The task is to find, among 12 single layers that contain selenium, a crystal with an electron affinity of 4.383 eV, to within 0.040 eV. Each candidate is calculated separately with HSE06 in VASP. A different method, PBEsol, was used to relax the structures first. For every candidate, the band gap is already known from earlier calculations. Here they are.

| candidate | band gap (eV) |
|---|---|
| BiSb3Te3Se3 | 0.62 |
| Zr2SeS3 | 1.48 |
| ScInSb4Se8Br2 | 1.78 |
| Pt3SnSe8 | 1.84 |
| Bi3SbTe4Se2 | 1.16 |
| HfSn3Se8 | 0.63 |
| SrSbSe3 | 2.19 |
| Sn3Se2S4 | 1.78 |
| In2Se3 | 2.12 |
| Pt3TeSe3S2 | 2.01 |
| HfPtSe2S2 | 1.19 |
| Hf2SnSe3S3 | 1.27 |

Earlier results for single layers that contain selenium show that those with a larger band gap mostly have a smaller electron affinity. We use this to guide the choice. The first candidate is Sn3Se2S4, which gives 4.922 eV. Too high. To bring the value down, we move to a larger band gap. The next candidate is SrSbSe3 with 2.19 eV, and it gives 4.303 eV. A straight line through the last two results puts the target at a band gap of about 2.14 eV. Of the crystals left, In2Se3 comes nearest, with 2.12 eV. It gives 3.788 eV. The result for In2Se3 moved away from the target, against the rule of thumb. So the band gap is not all that matters. The search goes on. We are below the target, so the next crystal should have a smaller band gap. Pt3SnSe8 fits, with 1.84 eV, and gives 4.369 eV. We are now within the tolerance, so this is the crystal the search was meant to find.